At what biaxial strain in the (0001) plane does the volume per atom of NbCrW2N4 (P3m1) come to 10.09 Å³, within 0.03 Å³? Calculations with r2SCAN in the unnamed plane-wave code answer this. The available settings are limited to -2, -1, 0, +1 and +2 %.

At 0 %, the first calculation yields 9.81 Å³. Our current value is too low, and stretching a crystal usually gives it more volume. The search therefore moves to +1 %, which gives 9.95 Å³.

A linear estimate from the last two runs points to about +2.0 %. The nearest setting we can use is +2 %, and it gives 10.10 Å³. That is within the tolerance, so the search ends here.

For reference, here are all of these runs again, in the order they were carried out.

| strain (%) | volume per atom (Å³) |
|---|---|
| 0 | 9.81 |
| 1 | 9.95 |
| 2 | 10.10 |